For SiGe9 (R3m), the question was at which biaxial strain in the (0001) plane its mean nearest-neighbour distance would equal 2.4163 Å, to within 0.0020 Å. Runs with Tersoff in LAMMPS 22 Jul 2025 were made to answer it. The calculations were restricted to the settings -3.6, -2.4, -1.2 and 0 %, and no other values were accessible.

The search began at 0 %, which gave 2.4327 Å.

Because stretching a crystal usually moves its atoms apart, and the value obtained so far was too high, the appropriate next setting was -1.2 %. It gave 2.4163 Å.

That value was close enough to 2.4163 Å, and no further runs were made. In total the search took two runs.